### A search among crystals that contain carbon for a given density

The target is a density of 5.887 g/cm³, within 0.300 g/cm³. There are 10 crystals that contain carbon to choose from. Each is calculated in turn with PBE in VASP. The following table lists the candidates with their mean atomic mass, known beforehand.

| candidate | structure | mean atomic mass (u) |
|---|---|---|
| TiSi4C5 | Imm2 | 22 |
| ScZnInC2 | P-4m2 | 50 |
| Hf2Nb2MoC5 | R-3m | 70 |
| Hf4ZnPbC2 | P-6m2 | 126 |
| VSi4SnC4 | P3m1 | 33 |
| ScPdC2 | P4/nmm | 44 |
| Ta3MoC4 | Pm-3m | 86 |
| ZrInCN | P4/mmm | 58 |
| SiC | rock salt | 20 |
| Ge2SnC | P-6m2 | 69 |

For crystals that contain carbon, earlier results link the mean atomic mass and the density. A higher mean atomic mass mostly means a higher density. The choice of candidates follows this rule.

1. The search begins with Hf4ZnPbC2. Its density is 12.095 g/cm³.
2. The result is above the target. The next choice is Ge2SnC, with a lower mean atomic mass of 69 u. It gives 5.702 g/cm³.

This matches the target of 5.887 g/cm³. The search stops with this crystal.